### Selecting one of the crystals of space group Cm that contain tellurium by its density

Out of 11 crystals of space group Cm that contain tellurium we seek one whose density is 6.44 g/cm³ to within 0.10 g/cm³, computing the density for one candidate at a time with PBEsol in the unnamed code.

For every candidate, the mean atomic mass is known in advance:

\begin{tabular}{lr}
\hline
candidate & mean atomic mass (u) \\
\hline
Al2GaCd3Sb3Te3 & 100.75 \\
Pb2Bi2Te5 & 163.37 \\
Zn3HgTeS3 & 77.56 \\
ZnCd2TeSe2 & 95.96 \\
Ge6Te2Se3S & 80.00 \\
Cd4Sn2Te3Se3 & 108.90 \\
GeSnTe2 & 111.63 \\
Al3GaTe2S4 & 53.41 \\
Ge3SnTe2Se2 & 93.72 \\
Al3GaGeSb2Te & 74.30 \\
ZnCd2Hg3Te3S3 & 114.25 \\
\hline
\end{tabular}

Among crystals of space group Cm that contain tellurium, a higher mean atomic mass has mostly gone together with a higher density in earlier results. The search uses this as a guide. Starting with Al2GaCd3Sb3Te3, the calculated density is 5.34 g/cm³. The value is too low. We move to a higher mean atomic mass and take ZnCd2Hg3Te3S3 (114.25 u), which gives 6.66 g/cm³. The straight line through the two latest results reaches the target at a mean atomic mass near 112.00 u, so GeSnTe2, at 111.63 u the nearest remaining choice, is calculated next. It gives 6.51 g/cm³. That is within the tolerance, so this is the crystal the search was meant to find.